Which of 9 crystals that contain bismuth has a density of states near the Fermi level of 0.541 states/eV per atom, within 0.030 states/eV per atom? To answer this, the candidates are calculated one at a time with r2SCAN in GPAW. The structures used here come from an earlier relaxation with rev-vdW-DF2.

The mean atomic mass is already known for all candidates. It is given in the table below.

| candidate | structure | mean atomic mass (u) |
|---|---|---|
| ScInBiI | P-6m2 | 123.9 |
| MoBiF | P-6m2 | 108.0 |
| CdSnBiSb | Pmm2 | 140.5 |
| Ge2BiSbSe5 | P3m1 | 96.8 |
| WBiI | P-6m2 | 173.2 |
| NbBiCl | P3m1 | 112.4 |
| ScGe2BiSe5 | P3m1 | 88.2 |
| WMoBi2I2 | P-6m2 | 158.6 |
| Ge2Bi2O5 | P-3m1 | 71.5 |

For crystals that contain bismuth, a higher mean atomic mass mostly goes with a higher density of states near the Fermi level. The search uses this as a guide.

First, ScGe2BiSe5 is calculated. The result is 0.188 states/eV per atom.

The value is too low. So the search moves to a higher mean atomic mass. The next candidate is ScInBiI (123.9 u), which gives 0.576 states/eV per atom.

A straight line through the last two results puts the target at a mean atomic mass of about 120.7 u. Of the candidates left, NbBiCl comes nearest, at 112.4 u. It gives 0.532 states/eV per atom.

That matches the target. No further crystal needs to be checked.